**A search among crystals of four elements for a chosen band gap**

We looked for a crystal with a band gap of 2.97 eV, within 0.10 eV, among 11 crystals of four elements. Each candidate was calculated in turn with PBEsol in VASP. Earlier calculations had already given the formation energy for every candidate. These values are collected below.

| candidate | structure | formation energy (eV/atom) |
|---|---|---|
| LaTa3Pb3O12 | R3m | -2.498 |
| Ba8P4H2O | I4/mmm | -1.073 |
| Ga4In3AgS8 | P4/m | -0.538 |
| Y2Cu3BiO6 | C2/m | -1.935 |
| Sr2ZnWO6 | I4/m | -2.556 |
| Zn3Hg3Te5O | P3m1 | -0.178 |
| ZrHf2GeO8 | Cm | -3.063 |
| ZrTaV2Ge2 | P4mm | -0.578 |
| Ca2V2S3O3 | Fmm2 | -2.005 |
| ScWSiGe | Pmc2_1 | -0.292 |
| LaNbGe2O8 | I-4m2 | -2.335 |

For crystals of four elements, earlier work had found that the band gap tended to be smaller when the formation energy was higher. This served as a guide in choosing candidates.

A first calculation, for Ga4In3AgS8, gave a band gap of 0.00 eV. Too low a value led to LaTa3Pb3O12, whose formation energy of -2.498 eV/atom was lower. The calculation gave 2.92 eV. It was thus the crystal that had been looked for, with a result matching the target of 2.97 eV.